We want to find the biaxial strain in the (0001) plane at which Ti3SiB2 (P6_3/mmc) has a strain normal to the plane of -0.634 %, to within 0.100 %. The calculations use PBE in GPAW. Calculations can be done at -1.6, -0.8, +0.8 and +1.6 % and at no other settings.

The first run, at +1.6 %, gives -1.468 %.

The current value is too low. From physics, a crystal that is stretched in a plane usually gets thinner across it, so the search moves on to +0.8 %. The result is -0.704 %.

So +0.8 % does it, with -0.704 %. That took two runs.